Calculations with r2SCAN in the unnamed code are used to determine the pressure at which the maximum zone-centre phonon frequency without LO shift of Ni5AuSn6 (R-3) equals 271 cm⁻¹, within 2 cm⁻¹. Calculations are available only at the following settings: 0, 4, 8 and 12 GPa.

The search starts at 0 GPa, with a result of 253 cm⁻¹.
The first run used the extreme setting at one end of the available range, and its value was already too low. Only settings on one side of it could therefore raise the value, and the next run used 4 GPa, which gave 270 cm⁻¹.
This is within the tolerance, and the search was stopped after two runs.